# Which biaxial strain in the (10-10) plane gives HfSiC2 (P6_3mc) the wanted maximum zone-centre phonon frequency without LO shift

I looked for the biaxial strain in the (10-10) plane that brings the maximum zone-centre phonon frequency without LO shift of HfSiC2 (P6_3mc) to 821.5 cm⁻¹, within 1.0 cm⁻¹, using PBEsol in the unnamed code and trying one setting after another. Bear in mind that the calculations can be set up at 0, +0.5, +1 and +1.5 % and at no other settings.

The first setting was 0 %, with a result of 835.5 cm⁻¹. Since the starting run sat at the extreme end of the range and its result was already too high, the search could only move the other way. I tried +0.5 % next and got 828.5 cm⁻¹. The last two runs, joined by a straight line, point to about +1.00 %. I ran the nearest setting available, +1 %, which came out at 821.3 cm⁻¹. Since this lies within the tolerance, the search was complete after three runs.

To keep things in one place, I have collected all of those runs below, in the order they were made.

```
strain (%)  max. phonon at Γ, no LO shift (cm⁻¹)
0                                          835.5
0.5                                        828.5
1                                          821.3
```